Locating the strain along [1-100] under uniaxial stress at which ZrSn3Se8 (P-3m1) attains a target density

At which strain along [1-100] under uniaxial stress does the density of ZrSn3Se8 (P-3m1) come to 5.894 g/cm³, within 0.004 g/cm³? This question is addressed by PBE+D3(BJ) calculations performed with GPAW 26.7.0. No settings other than -1.5, 0, +1.5 and +3 % were included in the calculations.

The search begins at 0 %, where the value is 5.921 g/cm³. The present value is too high. Because stretching a crystal usually lowers its density, the appropriate next setting is +3 %, and this yields 5.866 g/cm³. A linear estimate from the two latest runs gives approximately +1.5 %. Running at the nearest available setting, +1.5 %, yields 5.892 g/cm³. Agreement with 5.894 g/cm³ is thus achieved within the tolerance, concluding the search after three runs.

All calculations are summarised in the following table, in chronological order.

```
strain (%)  density (g/cm³)
0                     5.921
3                     5.866
1.5                   5.892
```